## A search among crystals of two elements for a given minimum direct gap

Which of 10 crystals of two elements reaches a minimum direct gap of 3.4 eV within 0.2 eV? We answer this by calculating each candidate in turn with PBE in FLEUR. The crystal structures stem from an earlier LDA relaxation.

The following table lists the mean atomic mass, known beforehand for every candidate.

\begin{tabular}{lrr}
\hline
candidate & structure & mean atomic mass (u) \\
\hline
TiO2 & Fd-3m & 26.6 \\
Y2O3 & R-3c & 45.2 \\
SnS2 & Fd-3m & 60.9 \\
CeO2 & rutile & 57.4 \\
InN & rock salt & 64.4 \\
ZnO & rock salt & 40.7 \\
SnC & zinc blende & 65.4 \\
SnO2 & Fd-3m & 50.2 \\
MgO & rock salt & 20.2 \\
SnSe2 & Fd-3m & 92.2 \\
\hline
\end{tabular}

The choice follows a trend in earlier results for crystals of two elements: a higher mean atomic mass usually comes with a smaller minimum direct gap.

The search starts with ZnO and yields 2.7 eV. The value falls short, so we move to TiO2, with a lower mean atomic mass of 26.6 u. It returns 3.4 eV. This crystal is the one the search looks for, so it ends here.